Among 10 crystals of space group P-6, one with a density of states near the Fermi level of 0.66 states/eV per atom within 0.03 states/eV per atom is sought. Candidates are calculated one after another using WC in FLEUR. A relaxation with PBEsol preceded these calculations and supplied the crystal structures.

The mean atomic mass of each candidate is already known and is listed below.

| candidate | mean atomic mass (u) |
|---|---|
| Sc6SiSnB | 47 |
| Zr6SiSnB | 78 |
| Hf6SiSnB | 137 |
| Pd3Pt3Si2Ge | 115 |
| Ti6SiSnB | 49 |
| Co3Pd3Si2Ge | 69 |
| Pd3Ir3Si2Ge | 114 |
| Ni3Pd3Si2Ge | 69 |
| Cr6SiSnB | 52 |
| Ti3Co3SiGe2 | 55 |

In earlier work on crystals of space group P-6, crystals with a higher mean atomic mass were mostly found to have a lower density of states near the Fermi level. The search uses this tendency to select candidates.

For the first candidate, Hf6SiSnB, the calculation gives 0.51 states/eV per atom. The value lies below the target. The search therefore moves to Pd3Ir3Si2Ge, with a lower mean atomic mass of 114 u, and obtains 0.66 states/eV per atom. With its result inside the tolerance, this crystal is the one sought, and no further candidates are examined.